The question here is at which share of Ge replaced by Si the lattice parameter a of Ge3N4 (P6_3/m) reaches 7.89 Å, within 0.02 Å. We answer it with PBE calculations in VASP 6.6.1. The available settings are 0, 33.3, 50, 83.3 and 100 %, and no others can be run.

Our first run is at 0 %, with a result of 8.12 Å. With the first run at one end of the range and its value too high, the remaining choices all lie on one side. Running 33.3 % gives 7.95 Å. A linear estimate from the last two runs gives about 45 %. The nearest setting we can use is 50 %, and it gives 7.90 Å. This is close enough to the target of 7.89 Å, which ends the search after three runs.